Target minimum direct gap among crystals of space group P-3m1

This page records a search among 12 crystals of space group P-3m1 for a minimum direct gap of 2.036 eV, within 0.100 eV. Each candidate is calculated in turn with r2SCAN+D4 in VASP. The mean nearest-neighbour distance of each candidate, known from earlier calculations, is listed in the table below.

| candidate | mean nearest-neighbour distance (Å) |
|---|---|
| MgH2O2 | 1.187 |
| SrMg2As2 | 2.771 |
| CdH2O2 | 1.237 |
| LuF3 | 2.175 |
| La2SO2 | 2.538 |
| Lu2SO2 | 2.333 |
| BaMg2As2 | 2.822 |
| Mg3H4O5 | 1.334 |
| CaMg2As2 | 2.720 |
| La2O3 | 2.430 |
| CaH2O2 | 1.246 |
| Ga2TeSe | 2.497 |

Previous calculations on crystals of space group P-3m1 mostly show a smaller minimum direct gap for those with a larger mean nearest-neighbour distance. The search was guided accordingly. A first calculation for La2O3 yields 4.362 eV. Too high a value is found, so the search moves to a larger mean nearest-neighbour distance. For SrMg2As2, with 2.771 Å, 2.261 eV is obtained. Following a straight line through the last two results, a mean nearest-neighbour distance of about 2.808 Å should fit. BaMg2As2, with 2.822 Å, is the nearest remaining and gives 2.055 eV. The target of 2.036 eV is met within the tolerance, so this crystal is the one that was looked for.